**Searching among crystals that contain palladium for a crystal with a chosen density of states near the Fermi level**

The aim is to find which of 9 crystals that contain palladium has a density of states near the Fermi level of 0.30 states/eV per atom, within 0.04 states/eV per atom, calculating one candidate at a time with PBEsol in VASP 6.6.1.

Each candidate's volume per atom, taken from earlier calculations, appears in the following table.

| candidate | volume per atom (Å³) |
|---|---|
| AlGaCoPd (P4mm) | 12.8 |
| Ag2PdSn (Pmmn) | 17.2 |
| CoNi2Pd (P3m1) | 11.7 |
| Fe5Co2PdPt2 (P4/mmm) | 12.4 |
| CoNiPd2 (Pmm2) | 12.7 |
| NiPdSn2 (Pmn2_1) | 17.7 |
| AuPd4 (R-3m) | 15.0 |
| PdSi2 (fluorite) | 15.9 |
| PdPt2Si (Pmc2_1) | 14.9 |

For crystals that contain palladium, earlier results indicate that density of states near the Fermi level mostly falls where volume per atom is larger. The search uses this to pick candidates.

For the first candidate, CoNiPd2, the density of states near the Fermi level comes out at 1.07 states/eV per atom. Too high. Next is PdSi2, whose volume per atom of 15.9 Å³ is larger, with a result of 0.32 states/eV per atom. With this result the crystal that was looked for has been found.